This search looks for the strain along [100] under uniaxial stress at which ZrHfNbN3 (Imm2) reaches a volume per atom of 11.596 Å³, within 0.008 Å³. I ran the calculations with PET-MAD-S 1.6 in UPET 0.3.1. Only the settings -2, -1, 0, +1 and +2 % are open to me for calculations.

I began with a run at 0 %, which gave 11.559 Å³. The value so far is too low. Since stretching a crystal usually gives it more volume, I moved to +1 %, which gave 11.598 Å³. The result lies within the tolerance of the target, so no further runs are needed. I estimate by interpolation that exactly 11.596 Å³ is reached at about +0.95 %.